**A chosen volume per atom for SnSiO4 (Cmmm), reached by varying the strain along [100] under uniaxial stress**

The question is at what strain along [100] under uniaxial stress the volume per atom of SnSiO4 (Cmmm) equals 10.127 Å³, give or take 0.005 Å³. Each run is a rigid-ion Morse calculation in LAMMPS 22 Jul 2025. Keep in mind that runs are restricted to -1.6, -0.8, 0, +0.8 and +1.6 %.

At 0 %, the result is 10.081 Å³. We are too low at the moment. Since stretching a crystal usually gives it more volume, +1.6 % is the sensible next step. It comes out at 10.130 Å³. That is within the tolerance, so the search stops here. An interpolation between the runs suggests that 10.127 Å³ is hit exactly at about +1.502 %.